**Matching a wanted defect formation energy with one of the boron vacancies in crystals that contain boron**

Suppose we need a defect formation energy of 2.0 eV, within 0.1 eV, and have 11 boron vacancies in crystals that contain boron to choose from. Using PET-OMat-S in UPET 0.3.1, we calculate the defect formation energy of one candidate after another.

From earlier calculations we already know the outward shift of the neighbours for each candidate:

| candidate | crystal structure | defect | mean outward shift of neighbours (Å) |
|---|---|---|---|
| CrB2 | P6/mmm | B vacancy, cell of 23 atoms | -0.06 |
| Co23B6 | Fm-3m | B vacancy, cell of 28 atoms | -0.04 |
| MgBC | P-6m2 | B vacancy, cell of 35 atoms | 0.18 |
| BP | wurtzite | B vacancy, cell of 35 atoms | 0.04 |
| Co9Ge4B2 | I-42m | B vacancy, cell of 29 atoms | -0.01 |
| MnCoB2 | I-4m2 | B vacancy (site 2 of 2), cell of 31 atoms | -0.04 |
| Sc2BC2 | I4/mmm | B vacancy, −0.75% biaxial strain in the (001) plane, cell of 24 atoms | 0.31 |
| FeNiB2 | Amm2 | B vacancy (site 1 of 2), cell of 23 atoms | -0.03 |
| SnPbB2O6 | R-3 | B vacancy, cell of 39 atoms | 0.12 |
| LaCo2B2 | I4/mmm | B vacancy, cell of 24 atoms | 0.03 |
| B5P4N | Cm | B vacancy (site 3 of 5), cell of 29 atoms | 0.18 |

In earlier results for boron vacancies in crystals that contain boron, the defect formation energy mostly rises with the outward shift of the neighbours, so a larger outward shift of the neighbours points to a higher defect formation energy. This guides our choice.

1. We start with the B vacancy in CrB2. Its defect formation energy comes out as 0.3 eV.
2. That is too low, so the next crystal should have a larger outward shift of the neighbours: the B vacancy in BP, with 0.04 Å. It gives 3.8 eV.
3. The last two results give a linear estimate of about -0.01 Å for the outward shift of the neighbours. Of the remaining crystals, the B vacancy in Co9Ge4B2, at -0.01 Å, is nearest, and it gives 1.7 eV.
4. Too low. We pick a crystal with a larger outward shift of the neighbours, the B vacancy in LaCo2B2 (0.03 Å), and get 2.0 eV.

This is the crystal we were looking for.